The aim here is to find the pressure at which the lattice parameter c of GaInGe2Te5 (P3m1) comes to 16.350 Å, within 0.030 Å. Each step is an rVV10 calculation run in the unnamed code. Since calculations could be done at 0, 1, 2 and 3 GPa only, the question must be answered among these values.

Starting at 0 GPa, we find 16.933 Å.

Because pressure usually shortens the lattice parameters and the current value is too high, the search moves to 1 GPa. The result there is 16.692 Å.

Drawing a straight line through the last two results, we expect the target near 2.4 GPa. We therefore run at 2 GPa, the closest available setting, and obtain 16.502 Å.

The linear estimate from the last two runs is about 2.8 GPa. The nearest setting we can use is 3 GPa, giving 16.337 Å.

Since this is within the tolerance of the target value, the search is complete after four runs.